Here, 13 crystals that contain indium are candidates. One of them should have a Young's modulus of 284.22 GPa, within 3.00 GPa. The candidates are calculated one by one with PET-MAD-S 1.6, using UPET 0.3.1. Earlier work provides mean nearest-neighbour distance for each candidate, as listed in the following table.

```
candidate         structure  mean nearest-neighbour distance (Å)
GaInBiAs               Pmm2                                 2.62
In7As3P4                 Cm                                 2.57
In4Sb3N               P-4m2                                 2.61
Ga3InSb4              P-43m                                 2.69
In2H2Cl3F              Fmmm                                 2.15
AlIn2Sb2N             I-4m2                                 2.45
InSe              rock salt                                 2.93
InN               NiAs type                                 2.35
Ba4Mg2In2Si3Ge         Fmm2                                 2.96
InN             zinc blende                                 2.16
In8CuAg3               C222                                 2.86
In2CuAsS2             I-4m2                                 2.44
Al2InB3N6                Cm                                 1.66
```

The choice is guided by earlier results for crystals that contain indium. In these, a larger mean nearest-neighbour distance mostly went with a lower Young's modulus. A first calculation is made for In2H2Cl3F. It gives 59.93 GPa. The result is too low. A smaller mean nearest-neighbour distance is therefore sought. Al2InB3N6 is chosen (1.66 Å), and it gives 283.41 GPa. With this crystal, the search is complete after two runs.